Here we search for the biaxial strain in the (0001) plane that gives AlPO4 (P6_422) a volume per atom of 13.94 Å³, with a tolerance of 0.02 Å³, by running r2SCAN calculations in VASP 6.6.1. Runs are available at -2, -1, 0, +1 and +2 % and at no other settings.

A first calculation at 0 % yields 14.17 Å³. The result is too high, and stretching a crystal usually gives it more volume. Following that, we choose −1 % for the next run and obtain 14.06 Å³.

From a linear estimate through the last two runs we get about −2.1 %, so we run at the nearest available setting, −2 %. It gives 13.95 Å³. That is within the tolerance, and no further runs are needed.

For reference, here are all the runs from this section, in the order they were carried out.

```
strain (%)  volume per atom (Å³)
0                          14.17
−1                         14.06
−2                         13.95
```